Among 11 crystals that contain indium, we look for one whose mean nearest-neighbour distance comes to 2.49 Å within 0.04 Å, calculating the mean nearest-neighbour distance with r2SCAN in the unnamed code for one candidate after another. Each candidate's mean atomic mass is known beforehand, as the following table shows.

```
candidate    structure  mean atomic mass (u)
GaIn5P6           P31m                  69.1
InN          NiAs type                  64.4
GaInAsP           P3m1                  72.6
Sc3AlGaInN6         Cm                  35.9
MgIn3           I4/mmm                  92.2
Sc4Al3InN8        P2/m                  30.5
InI               Cmcm                 120.9
NaInO            P-42m                  51.3
YSc3InN5           R3m                  40.9
MgIn3             R-3m                  92.2
Sr2NbInO6        Fm-3m                  47.9
```

Earlier results for crystals that contain indium show that those with a higher mean atomic mass mostly have a larger mean nearest-neighbour distance as well, and this guides the choice among the candidates.

Taking MgIn3 (I4/mmm) as the first candidate, we obtain a mean nearest-neighbour distance of 3.22 Å. This is too high, so a crystal with a lower mean atomic mass comes next: Sr2NbInO6, whose mean atomic mass is 47.9 u. It gives 2.17 Å. A linear estimate through the last two points gives a mean atomic mass of about 61.4 u for the target. The remaining candidate closest to this is InN, with 64.4 u, and the calculation gives 2.35 Å. A straight line through the last two results puts the target at a mean atomic mass of about 77.2 u. Of the candidates left, GaInAsP comes nearest, with 72.6 u, and it gives 2.48 Å. With this value inside the tolerance, the crystal in question has been found.